The aim is a lattice parameter c of 11.877 Å for AlGaIn2O6 (P-6m2), within 0.007 Å, by changing the pressure. Each setting was calculated with r2SCAN, using the unnamed plane-wave code. Since the calculations can only be done at 0, 2, 4 and 8 GPa, the question really comes down to which of these settings gets closest.

The first run, at 0 GPa, gives 11.958 Å.

The current result is too high, and pressure usually shortens the lattice parameters. Putting those two together, the next setting to try was 4 GPa. It gave 11.881 Å. This is close enough to the target of 11.877 Å, and the search ends after two runs.